Here we search for the biaxial strain in the (001) plane that gives RbMnCuS2 (I-4m2) a mean nearest-neighbour distance of 2.6190 Å, with a tolerance of 0.0020 Å, by running PBE calculations in VASP. Runs are available at -4.5, -3, -1.5 and 0 % and at no other settings.

The first run, at 0 %, gives 2.6429 Å.

Our current value is too high. Because stretching a crystal usually moves its atoms apart, the next run uses -3 %, and the result is 2.6191 Å.

This result is close enough to the target, so the search stops after two runs.